## Finding the pressure that gives Zn3AlInO6 (R3m) the wanted lattice parameter a

For Zn3AlInO6 (R3m), we search for the pressure that gives a lattice parameter a of 3.28 Å, with a tolerance of 0.01 Å. The calculations use PBEsol in VASP. Runs can only be done at the following settings: 0, 2.5, 5, 7.5 and 10 GPa.

We start at 0 GPa and get 3.30 Å. It helps to remember that pressure usually shortens the lattice parameters. Our value is too high, so 5 GPa is the next setting on the right side, and it gives 3.26 Å. Fitting a straight line to the last two points gives about 2.5 GPa. The closest setting we can use is 2.5 GPa, with a result of 3.28 Å. That is close enough to 3.28 Å, and the search ends after three runs.